**Search over pressure for a target density of Cs2Ge2Br3Cl3 (Cm)**

Calculations with PBEsol in VASP are used to find the pressure at which the density of Cs2Ge2Br3Cl3 (Cm) comes to 4.33 g/cm³, within 0.02 g/cm³. Runs are possible at 0, 0.5, 1 and 2 GPa and at no other settings.

A first run was made at 0 GPa, giving 3.94 g/cm³. It is known that pressure raises the density. As the current value is too low, 0.5 GPa is chosen for the next run, and a value of 4.05 g/cm³ is obtained. A straight line through the last two runs reaches the target at about 1.77 GPa. The nearest available setting, 2 GPa, was run next and gave 4.32 g/cm³. The tolerance is met, so the search is ended here.

For reference, the runs are tabulated below in the sequence in which they were performed.

| pressure (GPa) | density (g/cm³) |
|---|---|
| 0 | 3.94 |
| 0.5 | 4.05 |
| 2 | 4.32 |